Using Quantum ESPRESSO 7.5 at the LDA level, I search 16 crystals of space group Cm for an effective electron mass of 0.522 mₑ, with a tolerance of 0.050 mₑ, calculating one candidate at a time. For each candidate, earlier calculations provide the minimum direct gap, which I list below.

```
candidate     minimum direct gap (eV)
Al2GaInSe6                        1.2
Sc2Cd3SiO8                        1.3
Ga2Cd3SiO8                        0.8
AlGa6InAs6P2                      0.5
TiZnWO6                           2.6
Y2Sc4InN7                         0.9
Y3AlGaIn3N8                       1.2
BaZr2PbO6                         3.7
AlIn2As2P                         0.6
SiGeN2O                           3.7
LaYSc2O6                          3.4
Zn2Al3GaO8                        2.5
ScAlN2                            2.3
GaIn4P5                           0.7
Al2Cd3SiO8                        1.2
ScInN2                            1.5
```

I guide the selection by a trend seen in earlier results for crystals of space group Cm: a larger minimum direct gap mostly comes with a larger effective electron mass.

The first candidate is Al2Cd3SiO8, for which I obtain 0.294 mₑ.

With the result below the target, I move to ScInN2, whose minimum direct gap of 1.5 eV is larger. The calculation gives 0.251 mₑ.

The result for ScInN2 moved away from the target, against the rule of thumb, so the minimum direct gap is not all that matters. Since the value is too low, the next candidate should have a larger minimum direct gap. I take ScAlN2 (2.3 eV), which yields 0.549 mₑ.

This crystal is the one sought, as its value is close enough to 0.522 mₑ to meet the tolerance.